Calculations with PBEsol in VASP are used to find the biaxial strain in the (001) plane at which Al4Sb3As (I-42m) attains a strain normal to the plane of 2.431 %, to within 0.200 %. Calculations are available only at the settings -2.4, -1.2, +1.2 and +2.4 %.

The search begins at +2.4 %, where the result is -2.506 %. Physical reasoning fixes the next step. The present value is too low, and a crystal that is stretched in a plane usually gets thinner across it, so the search continues with -1.2 %, giving 1.204 %. The last two runs, joined by a straight line, point to roughly -2.4 %. At -2.4 %, the closest setting that can be used, the result is 2.384 %. The result therefore matches the target of 2.431 % within the tolerance, and no further runs are needed.